The task is to find, among 8 crystals of three elements, a crystal whose elastic constant C12 is 34 GPa to within 1 GPa. Candidates are computed one by one with revPBE in GPAW.

From earlier calculations, the candidates have these values of formation energy:

\begin{tabular}{lr}
\hline
candidate & formation energy (eV/atom) \\
\hline
CsPbI3 (cubic perovskite) & -1.0773 \\
Mg4GeSn (P4/mmm) & -0.2005 \\
GaBP2 (P3m1) & -0.1074 \\
Al2SbAs (P3m1) & -0.3008 \\
LiInTe2 (P-4m2) & -0.6555 \\
InAlSb2 (P-4m2) & -0.1640 \\
TlPbI3 (cubic perovskite) & -0.6214 \\
RbPbI3 (cubic perovskite) & -1.0223 \\
\hline
\end{tabular}

We choose with a rule drawn from earlier results for crystals of three elements: a higher formation energy mostly means a higher elastic constant C12.

We calculate CsPbI3 first and obtain 5 GPa.

The result lies below the target. We therefore move to Al2SbAs, with a higher formation energy of −0.3008 eV/atom, and obtain 34 GPa.

This result is within the tolerance of the target value, so the search stops, having needed two runs.